I search for the biaxial strain in the (110) plane at which the volume per atom of ScBiTeO2 (I4mm) comes to 17.48 Å³, accepting a deviation of 0.04 Å³. Each run is a PET-OMAD-S calculation in UPET 0.3.1. Runs are only possible at -3, -2, -1 and 0 %.

Starting at 0 %, I get 17.73 Å³.

-1 % is the next setting I try, because the value is too high and stretching a crystal usually gives it more volume. It yields 17.47 Å³.

That is close enough to the target of 17.48 Å³, and I stop.

Interpolation between the runs places exactly 17.48 Å³ near -0.96 %.